Control of lattice parameter b in Si5Sn3 (Pm) by share of Sn replaced by Ge

The task is to determine the share of Sn replaced by Ge at which the lattice parameter b of Si5Sn3 (Pm) reaches 3.91 Å, within 0.01 Å. This is addressed by calculations with r2SCAN in VASP. Calculations are available only at the following settings: 0, 33.3, 66.7 and 100 %.

A first calculation at 66.7 % yields 3.99 Å.

With the value too high and only one run available, the correct direction is unknown. A run at 100 % gives 3.91 Å.

This is within tolerance. The setting 100 %, giving 3.91 Å, is therefore accepted after two runs.